Target: volume per atom of HfTi3CN3 (R3m) equal to 10.9 Å³ within 0.1 Å³, varying biaxial strain in the (0001) plane. Method r2SCAN, code unnamed. The setting can only take the values 0, +1.5, +3 and +4.5 %.

At 0 % the result is 10.2 Å³. Current result: too low. Stretching a crystal usually gives it more volume, so the correction points one way, and +1.5 % is the next run. It gives 10.4 Å³.

Fitting a line through the last two results puts the target near +5.2 %. I ran the nearest setting, +4.5 %: 10.9 Å³. That is close enough to 10.9 Å³ to be within the tolerance, so no further runs are needed.